Ba2AgSbO6 (I4/m): adjusting the strain along [001] under uniaxial stress to match a given band gap

In this exercise we ask at which strain along [001] under uniaxial stress the band gap of Ba2AgSbO6 (I4/m) reaches 0.99 eV, within 0.02 eV. We answer it with r2SCAN calculations in the unnamed plane-wave code. The available settings are limited to -2.4, -1.2, 0, +1.2 and +2.4 %.

Our first try is at −2.4 %, and it comes out at 0.78 eV. We began at one end of the range and got a value below the target. The search can only continue in one direction now. Trying 0 % gives 1.00 eV.

The result falls within the tolerance, so the search is finished after two runs. To hit 0.99 eV exactly, interpolation between the runs suggests a setting of about −0.11 %.